For Zn4PbSe5 (I4/mmm), the goal is a mean nearest-neighbour distance of 2.5767 Å within 0.0020 Å, and the pressure that gives it is sought through PBEsol calculations in VASP. Runs are possible at 0, 2, 4 and 6 GPa only, so the answer has to be one of these settings.

A first run is made at 0 GPa and gives 2.5915 Å.
With the value too high, the choice of the next setting follows from the fact that pressure usually brings the atoms closer together. It is 4 GPa, with a result of 2.5611 Å.
The last two runs, joined by a straight line, point to about 1.9 GPa. The run is made at 2 GPa, the nearest available setting, with a result of 2.5758 Å.
That result lies close enough to 2.5767 Å, so no further run is needed.